At which strain along [110] under uniaxial stress does the maximum zone-centre phonon frequency without LO shift of TiAl3 (I4/mmm) reach 366.1 cm⁻¹, within 2.0 cm⁻¹? Calculations with PET-OMat-S in UPET 0.3.1 answer this. Runs are available only at -2.4, -1.6, -0.8 and 0 %.

A first calculation at 0 % yields 340.2 cm⁻¹. With the extreme setting, the first result was too low. The search therefore continued on the one remaining side with -0.8 %, which gave 352.4 cm⁻¹. A straight line through the last two runs reaches the target at about -1.70 %. The nearest available setting, -1.6 %, gives 365.4 cm⁻¹. This is within the tolerance. The search ends after three runs.